**Finding the strain along [0001] under uniaxial stress that gives In4Au3Sn2 (P-3m1) the wanted volume per atom**

I want to know at which strain along [0001] under uniaxial stress the volume per atom of In4Au3Sn2 (P-3m1) comes to 23.801 Å³, within 0.006 Å³. To find out, I run PBEsol calculations in VASP 6.6.1. The settings at which I am able to carry out runs are 0, +0.75, +1.5 and +2.25 %.

At 0 % the calculation gives 23.766 Å³. My result is too low at this point. Since stretching a crystal usually gives it more volume, the next setting should be +1.5 %. It gives 23.842 Å³. If I draw a straight line through the last two results, it meets the target near +0.69 %. I run the closest available setting, +0.75 %, and obtain 23.799 Å³. That meets the tolerance, and the search is complete.